## Which of the crystals of three elements reaches a target minimum direct gap

The aim is to find, among 13 crystals of three elements, a crystal with a minimum direct gap of 4.710 eV within 0.200 eV. Candidates are calculated one after another with r2SCAN in the unnamed plane-wave code.

The mean nearest-neighbour distance of each candidate is known from earlier calculations and is listed below.

```
candidate	mean nearest-neighbour distance (Å)
Si5Ge6Sn (C2)	2.4153
Mg5Te4S (I-4m2)	2.7054
GeSnSe4 (I-4)	2.3967
GaIn3P4 (R3m)	2.4799
Mg6As3P (R-3m)	2.6190
HfGe3O8 (Immm)	1.9043
PtSi3P2 (P1)	2.2886
Zn5Te3S2 (R3m)	2.4585
MgSiO3 (C2/m)	1.6955
MgP2O6 (C2/m)	1.5772
KTaO3 (Cmmm)	2.1330
Zr3N2O3 (Cmcm)	2.1051
LaTaO4 (P2/c)	2.0026
```

For crystals of three elements, earlier results suggest that the mean nearest-neighbour distance and the minimum direct gap tend to move in opposite directions. Candidates with a larger mean nearest-neighbour distance are therefore expected to have a smaller minimum direct gap.

1. Calculating GeSnSe4 first gives a minimum direct gap of 1.858 eV.
2. This is too low, so a crystal with a smaller mean nearest-neighbour distance is tried next: LaTaO4, whose mean nearest-neighbour distance is 2.0026 Å. It gives 4.697 eV.

This crystal is the one that was looked for, and the search ends here.